Using PET-OMAD-S+D3(BJ) in UPET, we calculate the bulk modulus of 10 crystals of space group Cm one after the other until one of them comes within 5.00 GPa of 88.75 GPa. Earlier calculations provide the volume per atom of every candidate, as summarized in the following table.

<table>
<tr><th>candidate</th><th>volume per atom (Å³)</th></tr>
<tr><td>AlGaInP3</td><td>21.3</td></tr>
<tr><td>AlGaInN3</td><td>12.1</td></tr>
<tr><td>Ga2In2SbAsP2</td><td>24.6</td></tr>
<tr><td>AlGaInSb3</td><td>29.6</td></tr>
<tr><td>ZnCd3HgTe5</td><td>31.7</td></tr>
<tr><td>Al4GaP5</td><td>19.9</td></tr>
<tr><td>Y4ScInN6</td><td>13.2</td></tr>
<tr><td>YAl4GaN6</td><td>11.5</td></tr>
<tr><td>Al4SbAsP2</td><td>22.3</td></tr>
<tr><td>AlGaInAs3</td><td>23.7</td></tr>
</table>

In crystals of space group Cm, as earlier results show, the bulk modulus mostly decreases as the volume per atom becomes larger. This served as our guide in the search.

We start with Y4ScInN6, which gives 172.11 GPa. Too high, so we move to a larger volume per atom. The candidate AlGaInAs3 has 23.7 Å³ and gives 66.14 GPa. A straight-line estimate through the latest two results gives a volume per atom of about 21.5 Å³. Of the candidates not yet calculated, AlGaInP3 lies nearest, at 21.3 Å³, and yields 79.77 GPa. The next candidate is chosen with a straight line through the last two results, which meets the target at a volume per atom of about 19.7 Å³. This is closest to Al4GaP5 (19.9 Å³), which gives 86.98 GPa. That matches the target of 88.75 GPa, and the search stops after four runs.